Choice of the strain along [110] under uniaxial stress for a prescribed Fermi velocity of TaAl2Ir (I-4m2)

For TaAl2Ir (I-4m2), the strain along [110] under uniaxial stress required for a Fermi velocity of 3.572 ×10⁵ m/s within 0.009 ×10⁵ m/s is located by successive PBEsol runs in VASP. Calculations are available only at the following settings: -2.4, -1.2, 0, +1.2 and +2.4 %.

The search starts at 0 %, giving 3.470 ×10⁵ m/s. The result is below the target. A single run does not indicate the direction, so +2.4 % is tested next, giving 3.395 ×10⁵ m/s. A linear fit to the two most recent results places the target near -3.3 %. At -2.4 %, the nearest setting available, the result is 3.576 ×10⁵ m/s. Result: -2.4 %, giving 3.576 ×10⁵ m/s (target 3.572 ×10⁵ m/s). Total: three runs.